## A crystal with a specified longitudinal speed of sound from among crystals that contain gallium

To find a crystal among 12 crystals that contain gallium with a longitudinal speed of sound of 6.55 km/s (within 0.10 km/s), candidates were calculated one after another at the SevenNet-l3i5 level using SevenNet 0.13.0. For each candidate, the table below gives the volume per atom obtained in earlier calculations.

```json
[
  {"candidate": "GaIn3As2N2 (R3m)", "volume per atom (Å³)": 20.6},
  {"candidate": "GaCuHg2S4 (Aem2)", "volume per atom (Å³)": 22.7},
  {"candidate": "ScGa2InSe6 (P-3m1)", "volume per atom (Å³)": 26.2},
  {"candidate": "Ga2CuAgTe2SeS (P1)", "volume per atom (Å³)": 26.0},
  {"candidate": "AlGaCu2O4 (P2/c)", "volume per atom (Å³)": 10.8},
  {"candidate": "Y3GaO6 (R3)", "volume per atom (Å³)": 13.5},
  {"candidate": "GaAgHg2S4 (Pmn2_1)", "volume per atom (Å³)": 24.6},
  {"candidate": "MgGa3Ni4 (R-3m)", "volume per atom (Å³)": 12.7},
  {"candidate": "GaIn3As2N2 (Pm)", "volume per atom (Å³)": 20.1},
  {"candidate": "ScGa3O6 (R3)", "volume per atom (Å³)": 10.5},
  {"candidate": "AlGa3PN3 (Pm)", "volume per atom (Å³)": 13.3},
  {"candidate": "Al2GaInTe3Se (Immm)", "volume per atom (Å³)": 25.7}
]
```

The choice among the candidates is guided by earlier results for crystals that contain gallium, in which a larger volume per atom mostly came with a lower longitudinal speed of sound.

A first calculation for Y3GaO6 gives 6.35 km/s. With the result below the target, we turned to MgGa3Ni4, whose volume per atom of 12.7 Å³ is smaller, and found 4.59 km/s. The result for MgGa3Ni4 runs counter to the rule of thumb and lies further from the target, so the volume per atom does not settle the matter by itself. As the result is too low, ScGa3O6 was taken next because of its smaller volume per atom, 10.5 Å³, and it gives 7.13 km/s. On a linear estimate, the target should be met at a volume per atom near 11.0 Å³. AlGaCu2O4, with a volume per atom of 10.8 Å³, is the nearest of the remaining crystals and gives 6.59 km/s. The search therefore ends with this crystal, which is the one that was sought.